Which strain along [11-20] under uniaxial stress gives InSe (P-6m2) the band gap we want

Take InSe (P-6m2). Which strain along [11-20] under uniaxial stress gives it a band gap of 1.17 eV, to within 0.01 eV? We'll find out by running RS-DDH in VASP 6.6.1. Structures first, then these numbers. The structures were relaxed with r2SCAN+D3(BJ). The choices are 0, +0.5, +1 and +1.5 %. Those are the only settings we can run.

Let's begin at 0 %. We get 1.21 eV.

The first run used the extreme setting. Its value came out too high. That leaves one direction. We try +0.5 % and get 1.17 eV.

Close enough to 1.17 eV. We can stop.